### Screening crystals of four elements for a target band gap

We search 11 crystals of four elements for a band gap of 4.65 eV, within 0.20 eV. One candidate is calculated at a time, with LAK in VASP. Structure relaxation was done with LDA prior to the calculations listed here. The mean atomic mass is already known for each candidate:

| candidate | mean atomic mass (u) |
|---|---|
| CsHgSbS3 (Cmc2_1) | 92 |
| ZrTaNb2W2 (Pmma) | 138 |
| Mn6ZnGeC2 (P4/mmm) | 49 |
| Mg3Ag4Pt4Pb (Pmm2) | 124 |
| CoNiSiGe (Pm) | 55 |
| Bi3SbTe5Se (Cm) | 147 |
| SrSc2TiO6 (R3) | 32 |
| Ba2HfPbO6 (P4/mmm) | 76 |
| ZnCo6GeC2 (P4/mmm) | 52 |
| Y6AlInN8 (C2/m) | 49 |
| CaMgSi2O6 (C2/c) | 22 |

The search relies on a rule for crystals of four elements. From earlier results, those with a higher mean atomic mass mostly show a smaller band gap. First we calculate ZnCo6GeC2. The band gap is 0.00 eV. Too low. We pick a candidate with a lower mean atomic mass, SrSc2TiO6 (32 u). The result is 4.12 eV. A straight line through the last two results puts the target at a mean atomic mass of about 29 u. Among those left, CaMgSi2O6 comes nearest (22 u). It gives 6.35 eV. The search ends without a match. Based on the results so far and the search rule, the wanted crystal should have a mean atomic mass between 22 u and 32 u. No untried candidate has a mean atomic mass in that range. The closest result was for SrSc2TiO6, with 4.12 eV.